**A screen of crystals that contain indium by maximum zone-centre phonon frequency without LO shift**

Among 9 crystals that contain indium, the question is which has a maximum zone-centre phonon frequency without LO shift of 181.9 cm⁻¹, within 20.0 cm⁻¹. To answer it, candidates are calculated in turn with SevenNet-0+D3(BJ) in SevenNet 0.13.0. For all candidates the mean atomic mass is known beforehand. The table below gives it.

| candidate | mean atomic mass (u) |
|---|---|
| GaInTe2 (R3m) | 109.9 |
| GaInBi2O6 (P-6m2) | 69.8 |
| Ga3InN4 (P3m1) | 47.5 |
| LuGa2InO6 (P-3m1) | 52.5 |
| In2BiAs (P-4m2) | 128.4 |
| MgZnIn4O8 (F-43m) | 48.4 |
| MgAlInO4 (Imma) | 32.9 |
| GaIn6As6P (Imm2) | 88.5 |
| Ga2InN3 (Immm) | 49.4 |

Within crystals that contain indium, the maximum zone-centre phonon frequency without LO shift has mostly been lower where the mean atomic mass is higher, according to earlier results. This rule, limited to crystals that contain indium, steers the choice of candidates.

The search starts with Ga2InN3, which gives 531.4 cm⁻¹. Since the result lies above the target, we turn to a crystal with a higher mean atomic mass. This is GaInTe2, at 109.9 u, and it gives 222.7 cm⁻¹. The last two points, on a straight line, reach the target at a mean atomic mass near 117.9 u. The nearest candidate still untried is In2BiAs (128.4 u), which gives 190.7 cm⁻¹. This is close enough to 181.9 cm⁻¹, so this crystal is the answer to the search.